### Finding the pressure that gives AlIn2N3 (P-3m1) a chosen minimum direct gap

At which pressure does the minimum direct gap of AlIn2N3 (P-3m1) reach 1.67 eV, within 0.02 eV? Calculations with r2SCAN in VASP answer this. For this question the available settings are 0, 2, 4 and 8 GPa, and the answer must be drawn from among them.

At 2 GPa, the starting point, the result is 1.75 eV. Since the value is too high and a single run gives no direction, a further run follows at 0 GPa. It gives 1.67 eV. This is close enough to the target, and no further run is needed.